### Screening crystals that contain selenium for one particular elastic constant C33

The task is to find, among 11 crystals that contain selenium, one with an elastic constant C33 of 124.5 GPa, give or take 4.0 GPa. Each candidate is calculated in turn with PBEsol in VASP.

For each candidate, the volume per atom comes from earlier calculations. They are listed below.

| candidate | structure | volume per atom (Å³) |
|---|---|---|
| Ga2Se3 | R-3c | 21.268 |
| BeAg2SnSe4 | I-42m | 23.823 |
| ZnSe | wurtzite | 22.423 |
| Sn2SeO3 | R-3m | 17.022 |
| MgZnSe2 | R3m | 24.235 |
| Mg2Cd3Se5 | I-4m2 | 27.369 |
| Sc2CdSe4 | I-4 | 28.632 |
| MgZnSe2 | P-6m2 | 23.198 |
| Zn3HgSe2S2 | P3m1 | 22.314 |
| Zn2BeSe2S | P3m1 | 19.623 |
| MgHgTeSe | P3m1 | 30.906 |

The choice of candidates draws on a trend seen in crystals that contain selenium. There, a larger volume per atom mostly goes with a lower elastic constant C33.

Starting with Zn2BeSe2S, we get 148.0 GPa.

The result is too high. The next pick is ZnSe, with a larger volume per atom of 22.423 Å³. It returns 124.3 GPa.

That result is close enough to the target of 124.5 GPa. The search ends with this crystal.